At which biaxial strain in the (0001) plane does the mean nearest-neighbour distance of CoCu (NiAs type) reach 2.4689 Å, within 0.0020 Å? This question is answered by calculations with PBEsol in VASP. Each run must use one of the following settings: 0, +0.5, +1 and +1.5 %.

The run at 0 % serves as a starting point and gives 2.4561 Å.

Because the current value is too low and stretching a crystal usually moves its atoms apart, the setting is moved accordingly. The run at +0.5 % gives 2.4682 Å. Since this is within the tolerance, the search is complete.